For TiAl (WC type), I need the biaxial strain in the (0001) plane that brings the mean nearest-neighbour distance to 2.8526 Å, within 0.0004 Å. The runs use LAK in VASP. The available settings are -1, 0, +1 and +2 %, and nothing in between.

The first run, at -1 %, gives 2.8611 Å. I started at one end of the available settings and the value was too high. Every remaining setting lies on one side. With 0 % the value is 2.8593 Å. The last step went the right way, only not far enough. At +2 % the result is 2.8525 Å. This result is within the tolerance, so no further runs are needed.